## Determination of the pressure at which Ir3Ru4 (P3m1) reaches a specified lattice parameter c

The aim is to determine the pressure for which Ir3Ru4 (P3m1) attains a lattice parameter c of 30.0393 Å, within a tolerance of 0.0100 Å. The calculations are carried out in VASP 6.6.1 with PBEsol. Calculations are available only at the following settings: 0, 3, 6 and 12 GPa.

At 0 GPa, the initial calculation yields 30.1127 Å.
So far the result is too high. It is known that pressure usually shortens the lattice parameters. The search therefore moves to 3 GPa, which yields 30.0377 Å.
This lies within the tolerance around the target of 30.0393 Å, and the search ends after two runs.